## Finding the pressure that gives CoGe2 (Cmce) a chosen density

Which pressure gives CoGe2 (Cmce) a density of 8.39 g/cm³? A deviation of up to 0.02 g/cm³ is accepted. The density is calculated with LDA in CP2K 2026.2. Runs are possible only at 0, 2, 4 and 8 GPa.

Start at 8 GPa. This gives 8.68 g/cm³. So far the result is too high. We know that pressure raises the density. That points to 4 GPa, which gives 8.48 g/cm³. A linear estimate from the last two points gives about 2.2 GPa. We run the closest available setting, 2 GPa, and get 8.38 g/cm³. The target is 8.39 g/cm³, and this result lies within the tolerance. We stop here.